Finding the shear strain between [11-20] and [1-100] that gives KNbO3 (R3m) a chosen band gap

This example asks at which shear strain between [11-20] and [1-100] the band gap of KNbO3 (R3m) equals 1.62 eV, to within 0.01 eV. We answer it by calculations in SIESTA 5.4.2 with LDA. Calculations are available only at the following settings: 0, +0.75, +1.5 and +2.25 %.

Our starting point is 0 %, which gives 1.65 eV.

Since the first run already sat at one end of the range of settings and its value was too high, the remaining candidates all lie on one side of it. Of these, +0.75 % comes next, and it gives 1.62 eV. With this, the target of 1.62 eV is met within the tolerance, and the search is complete.